**Finding the strain along [001] under uniaxial stress that sets the volume per atom of ZrHfO4 (Cmmm)**

Which strain along [001] under uniaxial stress brings the volume per atom of ZrHfO4 (Cmmm) to 12.41 Å³ within 0.01 Å³? Runs with PET-OMAD-S+D3(BJ) in UPET answer this. The available settings are 0, +1, +2 and +3 %. No other settings can be run.

The first run, at 0 %, gives 12.37 Å³.

Because stretching a crystal usually gives it more volume, a result that is too low calls for a move toward +2 %. That run gives 12.45 Å³.

From the last two runs, a straight line hits the target at roughly +1.0 %. At +1 %, the closest setting, the result is 12.41 Å³.

The value is close enough. The search ends after three runs.